For AlP (wurtzite), the aim is a mean nearest-neighbour distance of 2.365 Å, within 0.001 Å. The biaxial strain in the (0001) plane is varied, and each setting is calculated with PBEsol in Quantum ESPRESSO. The accessible settings are limited to -1, 0, +1 and +2 %.

At +2 %, the first calculation gives 2.380 Å.

Because stretching a crystal usually moves its atoms apart, the search can respond to a value that is too high in a definite way. It continues with 0 %. That run gives 2.365 Å. The target of 2.365 Å is thus met within the tolerance. The search ends after two runs.